### A target electron affinity among films with (11-20) faces

Which of 9 films with (11-20) faces reaches an electron affinity of 4.565 eV, within 0.050 eV, is settled by calculation. With AM05 in Quantum ESPRESSO, the candidates are treated one at a time. All crystal structures were first relaxed with a different method, namely PBEsol, and then used in these calculations.

We begin from the band gap of the candidates, available from earlier calculations and listed below.

\begin{tabular}{lrrr}
\hline
candidate & crystal structure & film & band gap (eV) \\
\hline
AlGa4P5(11-20) & R3m & 7.7 Å & 1.163 \\
Si3Ge(11-20) & R3m & 3.9 Å, H-capped & 2.090 \\
In2SbAs(11-20) & P3m1 & 8.9 Å & 0.984 \\
GaInP2(11-20) & R3m & 8.0 Å & 1.294 \\
GaInN2(11-20) & P3m1 & 10.1 Å & 0.798 \\
GaAlSb2(11-20) & R3m & 8.7 Å & 0.643 \\
AlInP2(11-20) & R3m & 8.0 Å & 1.396 \\
ZnSiN2(11-20) & R3m & 9.2 Å & 1.198 \\
CaMgTe2(11-20) & P3m1 & 9.5 Å & 2.584 \\
\hline
\end{tabular}

Within films with (11-20) faces, earlier results show a larger band gap mostly paired with a smaller electron affinity, and this is what guides the choice here.

1. Starting with CaMgTe2(11-20), we find an electron affinity of 2.810 eV.
2. The result lies below the target. We therefore turn to a crystal with a smaller band gap, namely GaInN2(11-20) (0.798 eV), and obtain 4.547 eV.

The result meets the target of 4.565 eV within the tolerance, and this crystal is the one sought.